**Searching crystals of four elements for a target elastic constant C11**

Goal: find among 12 crystals of four elements one with an elastic constant C11 of 243.78 GPa within 7.00 GPa. Candidates are calculated one after another using PBE in VASP.

The formation energy of each candidate is known from earlier calculations. The table below lists them.

\begin{tabular}{lrr}
\hline
candidate & structure & formation energy (eV/atom) \\
\hline
SnPb2SeS2 & P3m1 & -0.50 \\
NaLi4Ag3S4 & P-43m & -0.79 \\
Zn4SiSnO8 & F-43m & -1.63 \\
La2ZnP2Te & P-6m2 & -1.05 \\
Sr2ZrPbO6 & P4/mmm & -2.44 \\
Mg2ZrSnO6 & P4/mmm & -2.01 \\
Sr2HfPbO6 & P4/mmm & -2.48 \\
Sr2TiPbO6 & P4/mmm & -2.34 \\
Ga2In3Sb2As3 & R3m & -0.18 \\
ZrSnPb2O6 & P4/mmm & -1.92 \\
Al4Bi2SbP & P3m1 & -0.07 \\
TiTl2As2S6 & P-3 & -0.54 \\
\hline
\end{tabular}

Among crystals of four elements, a higher formation energy mostly goes with a lower elastic constant C11. This is known from earlier results. The search uses it to pick candidates.

1. Starting candidate: SnPb2SeS2, with 76.52 GPa.
2. The result is below the target. Sr2TiPbO6 has a lower formation energy (-2.34 eV/atom) and is tried next. It gives 253.09 GPa.
3. Too high. So the next pick has a higher formation energy. Mg2ZrSnO6, with -2.01 eV/atom, gives 244.81 GPa.

This crystal fits. The search is complete after three runs.